The task in this entry is to find the biaxial strain in the (001) plane at which the minimum optical phonon frequency of MoGe2 (I4/mmm) comes to 187.39 cm⁻¹, with a tolerance of 0.60 cm⁻¹. I use PBE in GPAW. I can only run calculations at the following settings: -0.5, 0, +0.5 and +1 %.

The first run, at 0 %, gives 184.24 cm⁻¹. The value is below the target. A single run does not tell me the direction, so I try +0.5 % next and get 180.30 cm⁻¹. A straight line through the last two runs reaches the target at about -0.40 %. The nearest setting available is -0.5 %, which gives 187.49 cm⁻¹. This meets the target of 187.39 cm⁻¹ within the tolerance, so no further run is needed.